Which biaxial strain in the (0001) plane gives MoSe2 (R3m) the wanted band gap

This section looks for the biaxial strain in the (0001) plane at which the band gap of MoSe2 (R3m) is 0.772 eV, within 0.004 eV. All runs use PBE+D3(BJ) in VASP. The accessible settings are limited to -1, 0, +1 and +2 %, and no intermediate values can be run.

A first run at 0 % yields 0.741 eV. This is too low, and one run does not show which way to go, so a second run is made at -1 %. It gives 0.775 eV. That result lies within the tolerance, so the search stops here after two runs. An interpolation between the runs places exactly 0.772 eV at about -0.91 %.